At which biaxial strain in the (010) plane does Fe7Pt (Cmmm) have a density of states near the Fermi level of 0.926 states/eV per atom, within 0.004 states/eV per atom? To find out, we run PBEsol calculations in VASP at several settings. Calculations are available only at -2, -1, 0, +1 and +2 %, so the answer has to be chosen from among these settings.

The search opens with a run at 0 %, which gives 0.947 states/eV per atom. Since the result is too high and a single point gives no direction, a second run at -2 % is needed. It yields 0.906 states/eV per atom. On a straight line through the last two points, the target lies at about -1.0 %. The closest setting we can use is -1 %, and there the result is 0.924 states/eV per atom. That is close enough to the target, and the search is complete after three runs.